Effect of biaxial strain in the (001) plane on the mean nearest-neighbour distance of MgZnO2 (Cmmm)

The aim is the biaxial strain in the (001) plane giving MgZnO2 (Cmmm) a mean nearest-neighbour distance of 1.971 Å, within 0.001 Å, found by PBE+D3 calculations in SIESTA. The computed data cover only the settings -1.6, -0.8, 0, +0.8 and +1.6 %.

At 0 % the result is 1.967 Å. With the current value too low, the search moves to +1.6 %, because stretching a crystal usually moves its atoms apart. This setting gives 1.974 Å.

A straight line through the last two runs reaches the target at about +0.91 %, and the nearest available setting, +0.8 %, gives 1.971 Å. This is within the tolerance of the target, and the search ends.